# Adjusting biaxial strain in the (001) plane to reach a chosen mean nearest-neighbour distance in Mg3Cu3As4 (P-43m)

The task was to determine at which biaxial strain in the (001) plane Mg3Cu3As4 (P-43m) has a mean nearest-neighbour distance of 2.543 Å to within 0.001 Å. I answered it with PBE runs in VASP. The available settings are limited to 0, +1, +2 and +3 %, and I have no runs at any other value.

At +2 %, the first result was 2.536 Å. The last value was too low. Because stretching a crystal usually moves its atoms apart, I chose +3 % for the next run, and it gave 2.543 Å. The result lies within the tolerance of the target, so no further runs are needed.